For Sb2S3 (R-3m), the in-plane stress should reach 1.7 GPa, within 0.2 GPa. The biaxial strain in the (0001) plane needed is found with PET-OMat-S+D3(BJ) in UPET. The choice is limited to -2.4, -1.2, +1.2 and +2.4 %, since runs are possible only there.

The search starts at +1.2 %, which gives 0.9 GPa. The value so far is too low. Since more stretching needs more tensile stress, the next setting is +2.4 %, which gives 1.8 GPa. That lies close enough to the target of 1.7 GPa, and the search stops here.